## Choice of the strain along [001] under uniaxial stress for a wanted uniaxial stress in TiO2 (I4_1/amd)

The strain along [001] under uniaxial stress is sought at which the uniaxial stress of TiO2 (I4_1/amd) reaches 1.09 GPa, within 0.30 GPa. This is answered by calculations with PBEsol in VASP 6.6.1. Only the settings -2.4, -1.2, +1.2 and +2.4 % are available for runs.

The search is started at -1.2 %. The result is -1.32 GPa. The present value is too low. The side to search is set by a known relation: more stretching needs more tensile stress. Accordingly +1.2 % is used. It yields 1.24 GPa. With this, the tolerance is met after two runs. No further runs are made.